A prescribed density for TiSnPb2O6 (Fm-3m) and the strain along [001] under uniaxial stress required to reach it

Calculations with PBE, performed with Quantum ESPRESSO, are used to establish at which strain along [001] under uniaxial stress the density of TiSnPb2O6 (Fm-3m) comes to 8.46 g/cm³ within 0.01 g/cm³. The settings open to calculation are restricted to 0, +1, +2 and +3 %.

A first calculation is made at 0 %, giving 8.49 g/cm³. The value obtained so far is too high. Since stretching a crystal usually lowers its density, the next run is made at +1 %, which gives 8.46 g/cm³. The tolerance is thereby met, and no further runs are needed.